The question was at which pressure the lattice parameter c of Sr2NbWO6 (P4/m) would be 3.9710 Å, with a tolerance of 0.0030 Å. It was answered by runs with PET-OMAD-S in UPET. Only the settings 0, 4, 8 and 12 GPa were open to calculation.

The search began at 0 GPa, where the calculation gave 3.9888 Å.

The result up to this point was too high. Because pressure usually shortens the lattice parameters, the setting was changed to 8 GPa. This gave 3.9499 Å.

The straight line through the two most recent results crossed the target near 3.7 GPa. At 4 GPa, the nearest available setting, the result was 3.9704 Å.

This met the tolerance, and the search stopped after three runs.